### Density of states near the Fermi level screening across films that contain titanium

Target: a density of states near the Fermi level of 0.832 states/eV per atom, within 0.020 states/eV per atom, among 12 films that contain titanium. Each candidate is calculated separately with PBEsol in GPAW.

Earlier calculations give the following values of the mean nearest-neighbour distance for the candidates.

```json
[
  {"candidate": "TiGa(110)", "crystal structure": "P4/mmm", "film": "9.8 Å", "mean nearest-neighbour distance (Å)": 2.751},
  {"candidate": "TiVO4(100)", "crystal structure": "I-4m2", "film": "5.6 Å", "mean nearest-neighbour distance (Å)": 1.837},
  {"candidate": "TiMoC2(11-20)", "crystal structure": "R-3m", "film": "6.1 Å", "mean nearest-neighbour distance (Å)": 2.050},
  {"candidate": "TiTaC2(11-20)", "crystal structure": "R-3m", "film": "9.3 Å", "mean nearest-neighbour distance (Å)": 2.124},
  {"candidate": "TiNbSi4(010)", "crystal structure": "Amm2", "film": "3.5 Å", "mean nearest-neighbour distance (Å)": 2.466},
  {"candidate": "Hf4TiC5(100)", "crystal structure": "C2/m", "film": "9.3 Å", "mean nearest-neighbour distance (Å)": 2.150},
  {"candidate": "TiAl2Cu(110)", "crystal structure": "P4/mmm", "film": "6.0 Å", "mean nearest-neighbour distance (Å)": 2.595},
  {"candidate": "TiSi2(010)", "crystal structure": "Fddd", "film": "8.2 Å", "mean nearest-neighbour distance (Å)": 2.496},
  {"candidate": "TiNbSi3Ge(100)", "crystal structure": "C2", "film": "8.4 Å", "mean nearest-neighbour distance (Å)": 2.566},
  {"candidate": "TiNb2(001)", "crystal structure": "–", "film": "10 Å, Ti at the surface", "mean nearest-neighbour distance (Å)": 2.763},
  {"candidate": "Ti6Zn2HgSn3(110)", "crystal structure": "–", "film": "7 Å, Zn at the surface", "mean nearest-neighbour distance (Å)": 2.787},
  {"candidate": "TiNbSi2Ge2(100)", "crystal structure": "C2", "film": "8.5 Å", "mean nearest-neighbour distance (Å)": 2.550}
]
```

The selection uses a trend seen in earlier results for films that contain titanium: a larger mean nearest-neighbour distance mostly comes with a higher density of states near the Fermi level.

TiMoC2(11-20) is taken first. Result: 0.518 states/eV per atom. Since the result falls short of the target, the search turns to TiSi2(010), whose mean nearest-neighbour distance is larger, at 2.496 Å. Its result is 0.531 states/eV per atom. The value is below the target. The next candidate, Ti6Zn2HgSn3(110), has a larger mean nearest-neighbour distance (2.787 Å) and gives 0.984 states/eV per atom. From the last two results, a linear estimate places the target at a mean nearest-neighbour distance of about 2.689 Å. The candidate nearest to this is TiGa(110), with a mean nearest-neighbour distance of 2.751 Å. It gives 0.824 states/eV per atom. This is within the tolerance of the target, so this crystal is the one sought.